PBE calculations in the unnamed plane-wave code, one candidate at a time, are used to find which of 10 crystals of two elements has a minimum optical phonon frequency of 28.4 cm⁻¹ to within 4.0 cm⁻¹.

Known volumes per atom of the candidates, from earlier calculations:

```
candidate,volume per atom (Å³)
Si3Ge13 (P3m1),23.09
Ni3Ru (R-3m),11.80
SiSn11 (Cm),35.26
HfCr2 (cubic Laves),14.86
TiO2 (C222_1),24.64
La2O3 (P-3m1),16.64
LaNi2 (cubic Laves),16.72
GaSn (NiAs type),25.03
MnZn3 (Cu3Au type),13.84
Ca3Hg2 (P4/mbm),30.88
```

In earlier results for crystals of two elements, volume per atom and minimum optical phonon frequency mostly move in opposite directions: a larger volume per atom goes with a lower minimum optical phonon frequency. The next candidate is chosen on that basis. The first candidate is HfCr2. Its minimum optical phonon frequency comes out as 159.8 cm⁻¹. To bring the value down, SiSn11 is chosen for its larger volume per atom (35.26 Å³). Result: 31.0 cm⁻¹. This crystal is the one that was looked for, and the search ends.